I looked among 13 crystals of three elements for a bulk modulus of 228.09 GPa, within 7.00 GPa. The bulk modulus was calculated for one candidate after another, with MACE-MPA-0 in MACE.

Values of the mean nearest-neighbour distance from earlier calculations are available for all candidates. They are listed here.

```json
[
  {"candidate": "Zr5CN4", "structure": "C2/m", "mean nearest-neighbour distance (Å)": 2.295},
  {"candidate": "Fe2Ni9Pd", "structure": "Cmmm", "mean nearest-neighbour distance (Å)": 2.486},
  {"candidate": "YGaO3", "structure": "cubic perovskite", "mean nearest-neighbour distance (Å)": 2.080},
  {"candidate": "MnCoGe2", "structure": "P6/mmm", "mean nearest-neighbour distance (Å)": 2.450},
  {"candidate": "V2NiS4", "structure": "C2/m", "mean nearest-neighbour distance (Å)": 2.324},
  {"candidate": "AlIn5N6", "structure": "P31m", "mean nearest-neighbour distance (Å)": 2.066},
  {"candidate": "Cd2MoC2", "structure": "Imm2", "mean nearest-neighbour distance (Å)": 2.181},
  {"candidate": "Ba4S3O", "structure": "Pm-3m", "mean nearest-neighbour distance (Å)": 3.146},
  {"candidate": "Ni6Si2Ge", "structure": "P-62m", "mean nearest-neighbour distance (Å)": 2.368},
  {"candidate": "NbRuO4", "structure": "Cmmm", "mean nearest-neighbour distance (Å)": 2.033},
  {"candidate": "FeCo2Ni", "structure": "Cmmm", "mean nearest-neighbour distance (Å)": 2.498},
  {"candidate": "SnSiO4", "structure": "P2_12_12", "mean nearest-neighbour distance (Å)": 1.840},
  {"candidate": "Si3GeO8", "structure": "Cmmm", "mean nearest-neighbour distance (Å)": 1.791}
]
```

For crystals of three elements, earlier results indicate that a larger mean nearest-neighbour distance mostly goes with a smaller value of bulk modulus, and I chose the candidates with this in mind.

A first run for Fe2Ni9Pd gives 202.07 GPa.

That is too low, so I turned next to a crystal with a smaller mean nearest-neighbour distance: Ni6Si2Ge, whose mean nearest-neighbour distance is 2.368 Å. It gives 193.20 GPa.

The rule of thumb failed for Ni6Si2Ge, whose result moved away from the target. The mean nearest-neighbour distance is not the only factor, so I went on with the search. Since the result is too low, the next candidate has a smaller mean nearest-neighbour distance. I chose Cd2MoC2 (2.181 Å), which gives 76.36 GPa.

Here the result for Cd2MoC2 went against the rule of thumb, away from the target. Since the mean nearest-neighbour distance does not settle it, the search continues. Since the result is too low, the next candidate has a smaller mean nearest-neighbour distance. I chose Si3GeO8 (1.791 Å), which gives 260.82 GPa.

The linear estimate from the last two results is a mean nearest-neighbour distance of about 1.860 Å. Among the remaining crystals, SnSiO4 with 1.840 Å is nearest, and its result is 229.05 GPa.

So this is the crystal that the search was meant to find, reached after five runs.